The task was to find the biaxial strain in the (001) plane that brought the strain normal to the plane of CoNiSiGe (P2_1) to 1.97 %, within 0.20 %. Calculations were done with PBE in VASP. Only the settings -1.6, -0.8, +0.8 and +1.6 % were accessible to the calculations.

The search began at −0.8 %, with a result of 0.91 %. Because a crystal that is stretched in a plane usually gets thinner across it, and the value so far was too low, we moved to −1.6 %. It gave 1.89 %. The value was within the tolerance, which ended the search.